For Ga3InO6 (R3), the biaxial strain in the (0001) plane is sought at which the band gap equals 4.17 eV to within 0.03 eV. The runs are done with GLLB-SC in GPAW. All calculations use crystal structures relaxed previously with PBEsol. The available settings are limited to -1.2, 0, +1.2 and +2.4 %.

At -1.2 %, the first result is 4.35 eV. With the extreme setting, the first result was too high. The search therefore continued on the one remaining side with 0 %, which gave 4.19 eV. This lies within the tolerance of the target, so the search ends.